The search covers 10 crystals of space group Pc that contain oxygen. Its aim is a formation energy of -2.8205 eV/atom, within 0.0700 eV/atom. Each step is one calculation with PBE in GPAW. The following table lists each candidate with its mean atomic mass.

| candidate | mean atomic mass (u) |
|---|---|
| Hf2SiSnO8 | 52.6 |
| Al3InO6 | 29.2 |
| ReMoN2O2 | 57.0 |
| HfVO4 | 48.9 |
| WPbO5 | 67.3 |
| VWO4 | 49.8 |
| ZrTiO4 | 33.8 |
| ZrWO4 | 56.5 |
| ZrWN2O2 | 55.8 |
| ZrHfO4 | 55.6 |

This search draws on earlier results for crystals of space group Pc that contain oxygen. In those, the formation energy was mostly higher when the mean atomic mass was higher. The next candidate is chosen accordingly.

1. For Hf2SiSnO8, the first candidate, the formation energy is -2.6553 eV/atom.
2. The target is lower. Hence VWO4 is tried, whose mean atomic mass is lower at 49.8 u. Its value is -1.9970 eV/atom.
3. The result for VWO4 moved away from the target. This runs against the rule of thumb. So the mean atomic mass is not all that counts. The search goes on. Since we are above the target, we choose a crystal with a lower mean atomic mass. ZrTiO4, at 33.8 u, gives -3.2165 eV/atom.
4. The result falls short. Next comes HfVO4, with a higher mean atomic mass of 48.9 u. The calculation gives -2.8193 eV/atom.

This result meets the target of -2.8205 eV/atom. The search ends with this crystal.